Calculations with PBEsol+D3 in SIESTA 5.4.2, done one candidate at a time, were used to find which of 13 crystals that contain aluminium has a minimum direct gap of 2.457 eV, within 0.200 eV.

The table lists the volume per atom for each candidate, from previous calculations.

| candidate | structure | volume per atom (Å³) |
|---|---|---|
| AlBN2 | P-4m2 | 8.05 |
| Al2BP3 | P3m1 | 17.40 |
| AlGa3As2P2 | Amm2 | 21.47 |
| AlAs | zinc blende | 22.92 |
| AlSb | zinc blende | 29.20 |
| Al2Ga3Sb5 | R3m | 28.85 |
| GaAlP2 | P3m1 | 20.35 |
| Al6Sb2As3P | Pmm2 | 24.32 |
| MgAl2O4 | spinel | 9.53 |
| AlInAsP | R3m | 23.98 |
| AlN | wurtzite | 10.41 |
| AlP | wurtzite | 20.47 |
| AlGa3Sb4 | P-4m2 | 28.74 |

In crystals that contain aluminium, the volume per atom and minimum direct gap have mostly moved in opposite directions in earlier results: a larger volume per atom, a smaller minimum direct gap. That is used to pick the next candidate.

1. AlAs first: 2.041 eV.
2. Too low. Moving to a smaller volume per atom, I ran AlP (volume per atom 20.47 Å³) and got 2.373 eV.

This crystal meets the target within the tolerance. Total: two runs.